I want to find the pressure at which the minimum direct gap of InP (zinc blende) reaches 1.40 eV, within 0.03 eV, using G0W0@PBE calculations in VASP. Geometries: relaxed earlier with PBEsol, then kept fixed for these calculations. My runs have to be done at one of 0, 2, 4 and 8 GPa.

At 0 GPa the result is 1.20 eV.

My starting point was already at the end of the range, and the result there was too low. That leaves only one direction to go, so the next run was 2 GPa, which gave 1.38 eV. Good enough: the result is within tolerance, and I made two runs in total.